Finding the strain along [001] under uniaxial stress that gives ZrSiGe (C2/c) a chosen volume per atom

For ZrSiGe (C2/c), we look for the strain along [001] under uniaxial stress at which the volume per atom equals 17.25 Å³ within 0.01 Å³. Each run uses PET-OMat-S in UPET 0.3.1. The setting must come from the list -3.6, -2.4, -1.2 and 0 %, as these are the only values at which a run is possible.

A first calculation at 0 % returns 17.55 Å³. So far the value is too high. Given that stretching a crystal usually gives it more volume, the search turns to -1.2 %, where the calculation yields 17.45 Å³. Drawing a straight line through the last two results, we expect the target at about -3.6 %. The nearest setting we can use is -3.6 %, which yields 17.26 Å³. This meets the target 17.25 Å³ within the tolerance and ends the search after three runs.